Calculations with PBEsol in VASP determine the pressure at which the density of W2MoTeO12 (Pmmm) comes to 5.964 g/cm³, within 0.008 g/cm³. Settings other than 0, 1.5, 3 and 4.5 GPa are not available.

First run: 0 GPa, with 5.944 g/cm³. With the value too low and given that pressure raises the density, the next run uses 3 GPa. It gives 6.021 g/cm³.

The target lies between the results at 0 GPa and 3 GPa, so the next run is at 1.5 GPa, between them. It gives 5.983 g/cm³. The search ends without a match. Settings 0 GPa and 1.5 GPa are neighbours whose results bracket 5.964 g/cm³, yet both fall outside the tolerance. Closest is 1.5 GPa, at 5.983 g/cm³, and a straight line between the two results meets the target near 0.8 GPa.